The task in this entry is to find the thickness of a film with (110) faces at which the band gap of AlP (zinc blende) comes to 1.258 eV, with a tolerance of 0.008 eV. I use PBE in VASP 6.6.1. The available settings are limited to 3.9, 7.8, 11.7 and 15.6 Å. No other settings can be run.

At 7.8 Å the result is 1.426 eV. That is too high, and one run does not show which way to go, so I make a second run at 3.9 Å. It gives 2.295 eV.

Since the last step led away from the target, the next run is at 11.7 Å, on the other side. It gives 1.276 eV. The last step went the right way but not far enough, so I go on to 15.6 Å. It gives 1.255 eV. This meets the target of 1.258 eV within the tolerance, so no further run is needed.